## Exercise: screening crystals that contain calcium for a chosen effective electron mass

Which of 11 crystals that contain calcium has an effective electron mass of 0.83 mₑ, within 0.02 mₑ? I calculate the effective electron mass with PBE+D3(BJ) in GPAW 26.7.0, one candidate at a time.

Earlier calculations give the band gap for each candidate, as listed here.

\begin{tabular}{lr}
\hline
candidate & band gap (eV) \\
\hline
CaCdH2F2 (Cmmm) & 3.07 \\
Na2CaH2Cl2 (P4/mmm) & 2.65 \\
Ca2SnPbF8 (P4mm) & 3.34 \\
CaPbF4 (P4/nmm) & 4.14 \\
CaZrI2O2 (P4mm) & 1.02 \\
Rb2CaH2Cl2 (P4/mmm) & 3.69 \\
CaB2I8 (P-3m1) & 1.31 \\
Cs2CaH2Cl2 (P4/mmm) & 3.74 \\
Ca2CdSnF8 (P4mm) & 2.26 \\
K2CaH2Cl2 (P4/mmm) & 3.50 \\
K2CaH2Br2 (P4/mmm) & 3.53 \\
\hline
\end{tabular}

Earlier results for crystals that contain calcium show that those with a larger band gap mostly have a larger effective electron mass. I use this to choose the next candidate.

The first candidate is CaB2I8, and its effective electron mass comes out as 0.38 mₑ. Too low. The next candidate should have a larger band gap, so I pick K2CaH2Br2 (3.53 eV), which gives 0.83 mₑ. With this result I have found the crystal I was looking for.